The question here is at which share of O replaced by N the density of states near the Fermi level of CuO (zinc blende) reaches 1.05 states/eV per atom, within 0.01 states/eV per atom. We answer it with PBEsol calculations in Quantum ESPRESSO 7.5. Only a fixed set of settings is available for runs, namely 0, 6.25, 12.5 and 25 %.

The first result, at 6.25 %, is 1.00 states/eV per atom. That falls short of the target. To see which way to go we need a second run, at 12.5 %, and it gives 0.98 states/eV per atom. Moving the other way, the run at 0 % gives 1.05 states/eV per atom. This falls inside the tolerance, so the search is finished.